Finding the biaxial strain in the (001) plane that gives CoSi2 (fluorite) a chosen in-plane stress

At which biaxial strain in the (001) plane does the in-plane stress of CoSi2 (fluorite) reach 2.826 GPa, to within 0.300 GPa? We answer this with PET-MAD-S 1.6 calculations in UPET. Runs are possible only at the following settings: -1.6, -0.8, +0.8 and +1.6 %.

The first run, at +0.8 %, gives 1.184 GPa.

Because more stretching needs more tensile stress, a value that is too low calls for +1.6 % next. This run gives 2.848 GPa.

That is within the tolerance, which ends the search after two runs.

Interpolation between the runs gives about +1.589 % for exactly 2.826 GPa.